For ScGaN2 (P3m1), we want a strain normal to the plane of 2.82 % (within 0.30 %) and ask which biaxial strain in the (0001) plane gives it. Calculations with PET-OMat-S in UPET were used to find out. The runs were limited to -3, -1.5, +1.5 and +3 %, so no other settings were available to us.

At -1.5 %, the result is 1.50 %.

So far the value is too low. We know that a crystal that is stretched in a plane usually gets thinner across it, so the next step was -3 %, which gave 2.78 %. We stopped here, since this result is within the tolerance. In total the search took two runs.